# The pressure at which Ba2ZrTiO6 (P4/mmm) reaches a target volume per atom

The task is to set the pressure so that the volume per atom of Ba2ZrTiO6 (P4/mmm) is 13.63 Å³, give or take 0.02 Å³. We use rigid-ion Morse calculations in LAMMPS. The runs are limited to 0, 1.5, 3, 4.5 and 6 GPa.

We start at 0 GPa. The result is 13.85 Å³. The value so far is too high. We know that pressure lowers the volume per atom. So the next run used 1.5 GPa. It gave 13.73 Å³. We draw a straight line through the last two results. It meets the target at about 2.8 GPa. So we run at 3 GPa, the closest available setting, and get 13.62 Å³. This result is within the tolerance. The search took three runs in total.